Here the task is to find the biaxial strain in the (001) plane that brings the density of InCuAu2 (P4/mmm) to 13.547 g/cm³, with a tolerance of 0.007 g/cm³. The runs are done with PBE in VASP 6.6.1. My calculations are limited to the following settings: 0, +1, +2 and +3 %.

Starting at +1 %, I find 13.500 g/cm³. The value so far is too low. Since stretching a crystal usually lowers its density, I move to 0 %, which gives 13.547 g/cm³. This is near enough to 13.547 g/cm³, and the search is finished.